### Searching crystals that contain sulfur for a wanted volume per atom

We search 13 crystals that contain sulfur for a volume per atom of 17.835 Å³, within 0.500 Å³. Each candidate needs its own calculation. These use PBEsol in VASP 6.6.1. The following table gives the known mean atomic mass of every candidate.

| candidate | structure | mean atomic mass (u) |
|---|---|---|
| Cd4HgS5 | P3m1 | 81.1 |
| BeAg2PbS4 | I-42m | 70.0 |
| WTeS6 | P4/mmm | 63.0 |
| Sb2AsS2 | C2/m | 76.5 |
| ZnCdHgS3 | C2 | 79.1 |
| ZnCd3TeSe2S | Pm | 90.0 |
| FeNi2S4 | spinel | 43.1 |
| InCuSeS | P3m1 | 72.3 |
| Zr2ZnPbS6 | Pmm2 | 64.7 |
| ZnCu2SiS4 | Pmn2_1 | 43.6 |
| Be3Cd3SeS5 | Cm | 50.3 |
| SiGeSn2S8 | Pmmm | 49.6 |
| Li4H4SeSO10 | P1 | 15.1 |

For crystals that contain sulfur, earlier results link two properties. A higher mean atomic mass mostly comes with a larger volume per atom. We pick candidates with this in mind.

We start with WTeS6. The result is 28.653 Å³.

The last result is too high. We therefore try Li4H4SeSO10, whose mean atomic mass of 15.1 u is lower. This gives 10.701 Å³.

Too low. We move to a higher mean atomic mass and choose FeNi2S4 (43.1 u). The result is 14.105 Å³.

This is too low. So we pick a crystal with a higher mean atomic mass: Be3Cd3SeS5, with 50.3 u. It gives 19.655 Å³.

The last two results give a linear estimate. The target should lie at a mean atomic mass of about 47.9 u. Among those left, SiGeSn2S8 is closest at 49.6 u. It yields 20.957 Å³.

Here the rule of thumb does not hold. The result for SiGeSn2S8 went the wrong way. The mean atomic mass is not the only thing that counts. We try further candidates. We are above the target. Next is ZnCu2SiS4, with a lower mean atomic mass of 43.6 u. Its result is 17.577 Å³.

The tolerance is met. We have found the crystal we were looking for.